Here is a search problem. For AlP (zinc blende), at which biaxial strain in the (110) plane does the volume per atom come to 20.39 Å³ within 0.04 Å³? The runs use PBE in GPAW. For this exercise, a calculation can be done at -3, -2, -1 and 0 %, but not in between or beyond these values.

At 0 %, the first calculation gives 20.93 Å³.

The value so far is too high. Since stretching a crystal usually gives it more volume, the next setting should be −2 %. It gives 20.37 Å³.

That is within the tolerance of the target, so no further runs are needed.

An interpolation between the runs shows that exactly 20.39 Å³ would come at about −1.93 %.